This search looks for the thickness of a film with (010) faces that gives WSiGe (Cmmm) a density of states near the Fermi level of 0.45 states/eV per atom, to within 0.01 states/eV per atom. Each run is a PBE calculation in CP2K. All structures were first relaxed with LDA. The values were then calculated on these structures. Runs can be made at 4, 8, 11.9 and 15.9 Å only.

The search starts at 15.9 Å. This gives 0.36 states/eV per atom. A result that is too low at an extreme setting leaves settings on one side only. The search therefore continued with 11.9 Å. This run gave 0.43 states/eV per atom. The direction was right, but the step was too short. A run at 8 Å follows. The result is 0.45 states/eV per atom. This is close enough to the target. The search took three runs in all.

Each run described above is listed below. The rows follow the order of the runs.

```
thickness (Å)  DOS within 0.2 eV of the Fermi level (states/eV per atom)
15.9                                                                0.36
11.9                                                                0.43
8                                                                   0.45
```